Setting the pressure to match a wanted band gap for SiGeSn2O8 (Cmmm)

This search looks for the pressure that brings the band gap of SiGeSn2O8 (Cmmm) to 1.183 eV within 0.020 eV, using GPAW 26.7.0 with LDA. The structures used here were relaxed beforehand with PBEsol. The set of settings that can be run is fixed to 0, 2, 4 and 8 GPa.

To begin, we calculate at 2 GPa. The result is 1.270 eV. Too high so far. A second run at 0 GPa will show which direction to take, and it gives 1.169 eV. That is close enough to 1.183 eV, and the search ends after two runs. Interpolated between runs, the setting for exactly 1.183 eV comes to about 0.28 GPa.